Using UPET with PET-OMAD-S, we search for the share of Se replaced by Te that brings the density of LiAlSe2 (I-42d) to 4.059 g/cm³ within 0.030 g/cm³. Calculations are available only at 0, 25, 75 and 100 %.

We start at 25 % and obtain 3.678 g/cm³. This is too low, and one run does not show which direction raises it. A second run at 0 % gives 3.480 g/cm³.

The last two results, joined by a straight line, meet the target at roughly 73 %. At 75 %, the nearest setting, the calculation yields 3.972 g/cm³. From a straight line through the last two runs, the target lies near 88 %. Running at the nearest setting, 100 %, yields 4.078 g/cm³. The search is complete after four runs, since this value matches the target within the tolerance.